Determination of the pressure that yields a prescribed lattice parameter c in GeSb2Te2Se2 (Imm2)

The pressure at which the lattice parameter c of GeSb2Te2Se2 (Imm2) reaches 11.61 Å, within 0.01 Å, is sought here by calculations with SevenNet-l3i5 in SevenNet. The settings considered here are restricted to 0, 0.5, 1 and 2 GPa.

The search is begun at 0 GPa, where 11.78 Å is found. It is known that pressure usually shortens the lattice parameters. With the current value too high, the calculation was therefore repeated at 0.5 GPa, which yielded 11.69 Å. A linear estimate from the last two runs places the target near 0.94 GPa. The closest setting available is 1 GPa, and it yields 11.61 Å. This lies within the tolerance, and the search was concluded after three runs.